The question is at which strain along [1-100] under uniaxial stress the Fermi velocity of SrGa2 (P6/mmm) reaches 5.532 ×10⁵ m/s, within 0.010 ×10⁵ m/s. Calculations with PBE in Elk answer it. All structures were first relaxed with PBEsol and then used for these calculations. Calculations are available only at -0.8, 0, +0.8 and +1.6 %, so the answer must be chosen from these settings.

In the first run, at +1.6 %, the value obtained is 5.319 ×10⁵ m/s. The value from the first run, made at a limiting setting, falls below the target. The search therefore continues on the only side left, where +0.8 % gives 5.416 ×10⁵ m/s.

From a linear estimate based on the last two runs, the target should lie near −0.16 %. The run at 0 %, the nearest available setting, gives 5.527 ×10⁵ m/s. The result is within the tolerance, which ends the search after three runs.

All runs discussed so far are collected in the following table in chronological order.

```
strain (%),mean Fermi velocity (×10⁵ m/s)
1.6,5.319
0.8,5.416
0,5.527
```